Goal: a density of 11.73 g/cm³ (within 0.02 g/cm³) for HfPtSi (half-Heusler), reached by changing the biaxial strain in the (111) plane. Calculations were done with RPBE in GPAW. Calculations could be set up at -1.5, -0.75, 0, +0.75 and +1.5 % and at no other settings.

At 0 %, the first calculation gave 11.52 g/cm³. Because stretching a crystal usually lowers its density and the last result was too low, the next setting followed directly: -0.75 %. Its run gave 11.63 g/cm³. A linear estimate from the last two runs gave about -1.43 %. At -1.5 %, the nearest available setting, the result was 11.73 g/cm³. It lay within the tolerance, and the search stopped there.